Task: find the biaxial strain in the (001) plane that brings the volume per atom of TiC (rock salt) to 9.73 Å³. The result may deviate by 0.03 Å³. We compute with PBEsol in the unnamed code. We can run the calculation at -1.2, 0, +1.2 and +2.4 %, and at no other setting.

We start at 0 %. The result is 9.89 Å³. The value so far is too high. We know that stretching a crystal usually gives it more volume. The next setting is therefore −1.2 %. It gives 9.71 Å³. The result is close enough to 9.73 Å³. No further run is needed.